**A search for a given band gap among crystals of space group Pm**

We search 9 crystals of space group Pm for a band gap of 0.591 eV, within 0.020 eV, using PBE+D3 calculations in SIESTA, one candidate after another. Before these calculations, the structures had been relaxed with another method, PBE+D3(BJ). The mean atomic mass of each candidate is already known and is listed below:

```
candidate	mean atomic mass (u)
BiSbTe2Se	133
Bi2Sb2Se5S	109
BiSb3Te3Se3	119
Bi2Sb2TeSe4S	114
Al8Se5S3	44
Bi2Sb2Te3Se2S	123
Ga8Te3Se3S2	78
Bi2Sb2Te5S	133
Bi2Sb2Te2Se3S	119
```

Earlier results for crystals of space group Pm show that those with a higher mean atomic mass mostly have a smaller band gap, and this guides the choice.

The search begins with Bi2Sb2Te5S, whose band gap is 0.321 eV. The result is too low, so the search moves to a lower mean atomic mass. For Bi2Sb2Se5S, with 109 u, the value is 0.215 eV. Against the rule of thumb, Bi2Sb2Se5S takes the result further from the target. Clearly mean atomic mass is not the only factor, and the search continues. With the value below the target, Ga8Te3Se3S2 is chosen for its lower mean atomic mass of 78 u. It yields 0.590 eV. That is within the tolerance, so this crystal is the answer, found after three runs.